The volume per atom of Ta4V6SiGe (P-3m1) is to reach 14.276 Å³, within 0.030 Å³, by a suitable choice of biaxial strain in the (0001) plane. Calculations with PBEsol in VASP find it. The available settings are limited to -1, 0, +1 and +2 %.

We begin at 0 % and obtain 14.444 Å³. So far the result is too high, and stretching a crystal usually gives it more volume. This points to -1 %, which gives 14.263 Å³.

This is within the tolerance, and the search stops here, after two runs. To hit 14.276 Å³ exactly, interpolation between the runs suggests about -0.93 %.